# Strain along [0001] under uniaxial stress required for a given mean nearest-neighbour distance of InAlN2 (P3m1)

This search looks for the strain along [0001] under uniaxial stress that gives InAlN2 (P3m1) a mean nearest-neighbour distance of 1.973 Å, allowing 0.001 Å. All runs are done in UPET 0.3.1 with PET-OMat-S. The settings at which a run can be performed are -1, 0, +1 and +2 %, and no intermediate values are available.

A first calculation at 0 % gives 1.967 Å.

With the result too low, the search turns to the side indicated by physics: stretching a crystal usually moves its atoms apart. Accordingly, +1 % is run next and returns 1.973 Å.

This meets the target of 1.973 Å within the tolerance, and the search is complete after two runs.